Goal: find the number of layers at which the electron affinity of PbI2 (P6_3mc) reaches 3.844 eV, within 0.005 eV. Calculations with PBE+D3(BJ) in GPAW are used to answer this. We can run at 1, 2, 3 and 4 layers, with nothing in between.

At 4 layers, the first calculation returns 3.860 eV.

With the starting run at the edge of the range and its value too high, all remaining candidates lie on one side. Result for 3 layers: 3.844 eV.

That is within tolerance, so the search stops here.